For Al2GaN3 (P3m1), the volume per atom depends on the biaxial strain in the (0001) plane. Runs with PET-OMAD-S+D3(BJ) in UPET 0.3.1 find the biaxial strain in the (0001) plane that gives 10.105 Å³, within 0.020 Å³. The available settings are -3, -2, -1 and 0 %. No other setting can be run.

The first run, at 0 %, gives 10.601 Å³. The value so far is too high. Since stretching a crystal usually gives it more volume, the next setting is −1 %. It gives 10.437 Å³.

The last two runs define a straight line. It meets the target near −3.0 %. The closest setting is −3 %, which gives 10.114 Å³. This is within the tolerance. The search ends.